Calculations with rSCAN in GPAW were used to determine the biaxial strain in the (111) plane at which the maximum zone-centre phonon frequency without LO shift of SrH2 (fluorite) reaches 907.3 cm⁻¹, within 3.0 cm⁻¹. No settings other than -2.4, -1.2, 0, +1.2 and +2.4 % were considered in the calculations.

First, a run at +2.4 % is performed, giving 876.3 cm⁻¹. The extreme setting used first gave too low a value. Consequently, only the settings on one side were left to be tried, and the run with +1.2 % followed, yielding 881.9 cm⁻¹. Since the target was approached but not reached, the setting is moved further, to 0 %. This gives 890.2 cm⁻¹. A linear estimate through the last two results gives about −2.5 %. The closest available setting, −2.4 %, is used next and yields 926.5 cm⁻¹. A straight line through the last two runs reaches the target at about −1.1 %. The nearest available setting is −1.2 %, which gives 908.0 cm⁻¹. This value lies within the tolerance, so the search was concluded after five runs.

All runs described above are listed in the table below, in the order in which they were carried out.

```
strain (%)  max. phonon at Γ, no LO shift (cm⁻¹)
2.4                                        876.3
1.2                                        881.9
0                                          890.2
−2.4                                       926.5
−1.2                                       908.0
```